## Exercise: setting the in-plane stress of Al4SbAs3 (R3m) by changing the biaxial strain in the (0001) plane

Using PET-OMAD-S in UPET, we search for the biaxial strain in the (0001) plane at which the in-plane stress of Al4SbAs3 (R3m) equals 2.5 GPa within 0.3 GPa. The settings you can choose from are -2, -1, +1 and +2 %, and nothing in between can be run.

We start at -1 % and get -1.3 GPa.

The current value is too low. We know that more stretching needs more tensile stress. That points to +1 % as the next setting, and it gives 1.3 GPa.

From a straight line through the last two points, the target should lie near +1.9 %. The closest setting we can use is +2 %, and there the result is 2.4 GPa.

That is close enough to the target of 2.5 GPa, and we stop after three runs.

The table gives the complete set of runs described above, from first to last.

```
strain (%)  in-plane stress (GPa)
-1                           -1.3
1                             1.3
2                             2.4
```